For LiHgB2C2 (P-3m1), we look for the pressure that brings the density to 7.29 g/cm³, allowing a deviation of 0.03 g/cm³, and we do so by running PBE+D3(BJ) calculations in VASP 6.6.1. The calculations, however, can be carried out only at 0, 2, 4, 6 and 8 GPa, so any answer has to come from among these settings.

Our first run is made at 8 GPa and returns 7.42 g/cm³. So far the result is too high. Physics tells us that pressure raises the density, and following that hint we move to 4 GPa, where the value comes out at 7.15 g/cm³. By a linear estimate from the last two runs, the target should lie at about 6.1 GPa. The run at 6 GPa, the nearest setting available, gives 7.29 g/cm³. The result therefore lies close enough to the target of 7.29 g/cm³, and we stop after three runs.